Screening of crystals that contain vanadium for a target volume per atom

Among 10 crystals that contain vanadium, the aim was to find one with a volume per atom of 13.86 Å³, within 0.40 Å³. Each candidate was calculated separately with vdW-DF-cx in SIESTA. The following table lists the candidates with their mean atomic mass, which did not need to be calculated.

```
candidate	mean atomic mass (u)
VS2 (CdI2 type)	38.35
ScVAs2I2 (Cm)	83.26
VMo (Cmmm)	73.45
Li2VCo3O8 (R-3m)	26.40
VFe (CsCl type)	53.39
VGa (P4/mmm)	60.33
VPtTe2S2 (P2/m)	94.22
VSnS4 (P2/m)	49.65
VMoS4 (P-6m2)	45.86
TaVO5 (P2_1/m)	44.56
```

Since earlier results for crystals that contain vanadium mostly paired a higher mean atomic mass with a larger volume per atom, this was used to decide which candidate to try.

1. For the first candidate, VPtTe2S2, the volume per atom was 21.82 Å³.
2. This was too high, so a crystal with a lower mean atomic mass was chosen next: VGa, whose mean atomic mass was 60.33 u. It gave 13.77 Å³.

This identified the crystal that had been sought, so no more candidates were checked.